We want to know at which biaxial strain in the (010) plane the minimum direct gap of ScAlO3 (Pnma) comes to 4.83 eV, allowing a deviation of 0.01 eV. Calculations with LDA in CP2K give the answer. For the structure relaxation, PBEsol was used, which is not the method behind the values shown here. The set of allowed settings is limited to -1.5, -0.75, 0, +0.75 and +1.5 %.

A first calculation at -0.75 % yields 4.80 eV. We are below the target, but one run cannot tell us the direction. A second run at 0 % gives 4.76 eV. If we draw a straight line through the last two results, it meets the target at roughly -1.31 %. We use the closest setting, -1.5 %, and obtain 4.83 eV. With this result close enough to 4.83 eV, the search ends after three runs.